At which pressure does the volume per atom of SnC (P6_3mc) reach 15.3 Å³, within 0.1 Å³? I answer this with r2SCAN calculations in the unnamed plane-wave code. Runs are possible at 0, 4, 8, 12 and 16 GPa, and at no settings outside this list.

The first run, at 0 GPa, gives 16.1 Å³.
The value so far is too high. Since pressure lowers the volume per atom, I moved to 4 GPa, which gave 15.6 Å³.
The straight line through the last two results crosses the target at about 6.4 GPa. At the nearest setting, 8 GPa, I get 15.3 Å³.
The value is within the tolerance, which completes the search in three runs.